Runs with PBEsol in VASP 6.6.1 are used to pin down the biaxial strain in the (0001) plane at which the density of AlIn2SbAs2 (P3m1) equals 5.169 g/cm³, to within 0.010 g/cm³. We can run at -1.6, -0.8, 0, +0.8 and +1.6 % and at no other settings.

The first run, at 0 %, gives 5.147 g/cm³.
-1.6 % was chosen next because stretching a crystal usually lowers its density and the last value was too low. It comes out at 5.265 g/cm³.
Since the results at -1.6 % and 0 % bracket the target, we try -0.8 %, which lies between them, and get 5.205 g/cm³.
No setting hits the target. -0.8 % and 0 % are neighbours and 5.169 g/cm³ lies between their results, but neither is within the tolerance. Closest is 0 % at 5.147 g/cm³. A straight line between the two reaches 5.169 g/cm³ at about -0.30 %.